At which biaxial strain in the (001) plane does the band gap of YAl4GaN6 (Cm) reach 4.68 eV, within 0.01 eV? Calculations with PBE0@PBE in GPAW answer this. Before these calculations, the structures had been relaxed with PBE. We can run at -0.5, 0, +0.5 and +1 %. No other settings are possible.

A run at +1 % comes first. It gives 4.55 eV. The first run at an extreme setting gave a value that was too low. This leaves settings on one side only. We therefore try 0 %. The result is 4.65 eV.

The last two runs, joined by a straight line, hit the target near -0.30 %. The closest available setting is -0.5 %, which gives 4.69 eV. This is close enough to the target of 4.68 eV. The search is complete.